The aim was to find the strain along [0001] under uniaxial stress at which the density of KAgMo2C2 (P-6m2) reached 6.243 g/cm³, within 0.005 g/cm³. Calculations with SevenNet-l3i5 in SevenNet were used. Runs were possible only at -1.5, -0.75, 0, +0.75 and +1.5 %.

A first calculation at 0 % returned 6.200 g/cm³.

The last value came out too low. As stretching a crystal usually lowers its density, the appropriate side was clear, and -0.75 % produced 6.226 g/cm³.

A straight line through the last two runs reached the target at about -1.24 %. The nearest available setting, -1.5 %, gave 6.253 g/cm³.

No available setting satisfied the tolerance. The two neighbouring runs, -1.5 % and -0.75 %, enclosed 6.243 g/cm³ between them. The nearer result belonged to -1.5 % (6.253 g/cm³), and linear interpolation indicated about -1.22 %.